### Adjustment of biaxial strain in the (0001) plane to set the band gap of MgCd2S3 (P3m1)

This section finds, by PBEsol calculations in Quantum ESPRESSO, the biaxial strain in the (0001) plane at which the band gap of MgCd2S3 (P3m1) comes within 0.01 eV of 1.38 eV. Calculations are available only at 0, +1.2, +2.4 and +3.6 %.

Run 1: 0 %, result 1.47 eV.

Run 1 was placed at a boundary setting and returned a value above the target. All remaining candidates lie on one side of it. The next run, at +2.4 %, returned 1.39 eV. This meets the target within the tolerance. No further runs were made.